Finding the right share of Se replaced by Br for the distance to the site's neighbours of Se (P3_121)

We looked for the share of Se replaced by Br that brings the distance to the site's neighbours of Se (P3_121) to 2.7201 Å, with a tolerance of 0.0070 Å, using PBE+D3(BJ) in GPAW. The runs were limited to 0, 3.7, 5.56 and 11.11 %, so no other settings were available to us.

The first run, at 3.7 %, gives 2.7058 Å.

The result is too low. With only one point the direction is unclear, so we checked 0 % as well: 2.4449 Å.

We went in the wrong direction there. Switching to the other side, at 5.56 %, gives 2.7236 Å.

That is within the tolerance, so the search stops here.